Our goal is a crystal with an effective electron mass of 0.50 mₑ, allowing 0.01 mₑ either way. There are 10 crystals that contain zirconium to choose from, and each calculation, done with PBE in CP2K, covers one of them. All crystal structures were first relaxed with PBE+D3(BJ), and the calculations were then done on those structures.

From earlier calculations we already know the minimum direct gap of every candidate:

```
candidate	minimum direct gap (eV)
SrZrI2O2 (P4mm)	2.13
CaZrI2O2 (P4mm)	2.36
ZrHf3Se4S4 (P3m1)	0.67
ZrHf2S6 (R-3)	1.49
ZrHf2S6 (P-3m1)	1.48
ZrHf3SeS7 (Cm)	0.71
ZrPbI2O2 (P4mm)	2.05
BaZrI2O2 (P4mm)	1.85
ZrSb2H2O6 (P-3m1)	3.22
ZrHf3Se4S4 (Pm)	0.67
```

Earlier results for crystals that contain zirconium show that those with a larger minimum direct gap mostly have a larger effective electron mass. We use this to guide the choice.

The first candidate is ZrSb2H2O6. Its effective electron mass comes out as 0.61 mₑ.

Since the result exceeds the target, the next candidate has a smaller minimum direct gap. This is CaZrI2O2 (2.36 eV), which gives 0.78 mₑ.

Contrary to what we expected, CaZrI2O2 is further from the target. Clearly, more than the minimum direct gap matters. Since the result exceeds the target, the next candidate has a smaller minimum direct gap. This is ZrHf3Se4S4 (P3m1) (0.67 eV), which gives 0.50 mₑ.

The result is close enough, so the search can stop here with this crystal.